For FeCo3 (Pmm2) I looked for the biaxial strain in the (001) plane that gives a density of 8.97 g/cm³, accepting a deviation of up to 0.01 g/cm³. The calculations were done with rev-vdW-DF2 in VASP. I can run the calculation at -1, -0.5, 0, +0.5 and +1 % and at no other setting.

My first setting was -0.5 %, which gives 9.02 g/cm³. Status: the value is too high. From physics, stretching a crystal usually lowers its density. I therefore ran +0.5 % next, which returned 8.93 g/cm³. From the last two runs, a linear estimate points to about +0.06 %, so I chose 0 % as the nearest available setting. It gives 8.97 g/cm³. That meets the target within tolerance. I ended the search after three runs.